We searched 10 crystals that contain sulfur for a formation energy of -0.25 eV/atom within 0.02 eV/atom, running optB86b-vdW in VASP 6.6.1 on one candidate at a time.

The mean atomic mass was already known for each candidate and is listed below.

| candidate | structure | mean atomic mass (u) |
|---|---|---|
| WMoTe2S2 | P3m1 | 99.9 |
| HgS | wurtzite | 116.3 |
| Sn4TeSeS2 | Pm | 93.2 |
| Al4TeSeS2 | P3m1 | 47.3 |
| PtSeS | P3m1 | 102.0 |
| In4TeSeS2 | P3m1 | 91.2 |
| Ga4TeSeS2 | P3m1 | 68.7 |
| Pb4TeSeS2 | Pm | 137.4 |
| Zr3TiS8 | R-3m | 48.2 |
| ReWTe2S2 | P3m1 | 114.9 |

Among crystals that contain sulfur, earlier results had shown that the formation energy was mostly higher where the mean atomic mass was higher. We used this to pick candidates.

For the first candidate, In4TeSeS2, the formation energy came out as -0.47 eV/atom. This was too low, so the next candidate had a higher mean atomic mass: PtSeS, at 102.0 u. It gave -0.42 eV/atom. To bring the value up, we picked ReWTe2S2, with a higher mean atomic mass of 114.9 u, and obtained -0.26 eV/atom. It met the target of -0.25 eV/atom, so no further crystals were examined.